# Strain along [1-100] under uniaxial stress required for a target band gap in SiO2 (P3_221)

This memo describes a search for the strain along [1-100] under uniaxial stress at which SiO2 (P3_221) has a band gap of 7.640 eV, within 0.002 eV. Each run is a calculation with HSE06 in Quantum ESPRESSO. Structural relaxation was done in advance with PBEsol, and these calculations start from the relaxed structures. Runs are possible at -3, -1.5, 0, +1.5 and +3 % and at no other setting.

The first run, at +1.5 %, gives 7.563 eV.

Since the result is too low and the direction is not known from a single run, we try +3 %. This gives 7.507 eV.

A straight line through the last two runs reaches the target at about -0.6 %. The nearest available setting is 0 %, which gives 7.607 eV.

From the last two runs, a linear estimate places the target near -1.0 %. The run at -1.5 %, the nearest available setting, gives 7.634 eV.

Going the same way, further than before, the run at -3 % gives 7.644 eV.

No available setting meets the tolerance. The target of 7.640 eV lies between the results for the neighbouring settings -3 % and -1.5 %, but neither result is close enough. The nearer one is -3 %, at 7.644 eV. A straight line between the two results reaches 7.640 eV at about -2.4 %.